Here is how I found the strain along [11-20] under uniaxial stress at which Bi (R-3m) has a volume per atom of 36.41 Å³, to within 0.02 Å³. All runs were done with PET-OMat-S in UPET 0.3.1. I should add that I can only run the calculations at -1.5, -0.75, 0, +0.75 and +1.5 % and at nothing in between.

My starting point was 0 %, and the result there was 36.62 Å³.
Since the value was too high and stretching a crystal usually gives it more volume, the sensible next step was -0.75 %. It gave 36.52 Å³.
The last two runs, joined by a straight line, point to about -1.58 %. I ran the nearest setting available, -1.5 %, which came out at 36.41 Å³.
Since this lies within the tolerance, the search was complete after three runs.